# Screening crystals of 5 elements for a given maximum zone-centre phonon frequency without LO shift

Which of 12 crystals of 5 elements has a maximum zone-centre phonon frequency without LO shift of 3441 cm⁻¹, within 20 cm⁻¹? I calculate the maximum zone-centre phonon frequency without LO shift one candidate at a time with PET-OMat-S in UPET 0.3.1. I start from the mean nearest-neighbour distances of the candidates, which earlier calculations provide:

| candidate | structure | mean nearest-neighbour distance (Å) |
|---|---|---|
| Zn4Si2GeSnN8 | P1 | 1.8578 |
| AlInCdTe2S2 | C2 | 2.4690 |
| CaScBiTe2Se2 | P2/m | 2.8546 |
| YBiSbBrO4 | I4/mmm | 2.3515 |
| SrScMnFeO6 | R3 | 2.0245 |
| KNbCdWO6 | F-43m | 2.1812 |
| RbSrLaWO6 | F-43m | 2.2202 |
| AlIn4BAs5P | Cm | 2.4278 |
| Cr2PbAs2H2O10 | C2/m | 1.6316 |
| BaSrHf2Au4Bi4 | R3m | 2.9547 |
| CaNbCrPbO6 | F-43m | 2.1565 |
| Ga2In2SbAs2P | Pmm2 | 2.5438 |

Guide for the choice: in earlier results for crystals of 5 elements, crystals with a larger mean nearest-neighbour distance have mostly had a lower maximum zone-centre phonon frequency without LO shift.

The first candidate is KNbCdWO6, and its maximum zone-centre phonon frequency without LO shift comes out as 753 cm⁻¹.

Below the target, so the next candidate should have a smaller mean nearest-neighbour distance. Cr2PbAs2H2O10, at 1.6316 Å, gives 3429 cm⁻¹.

This crystal fits the requirement. Search complete.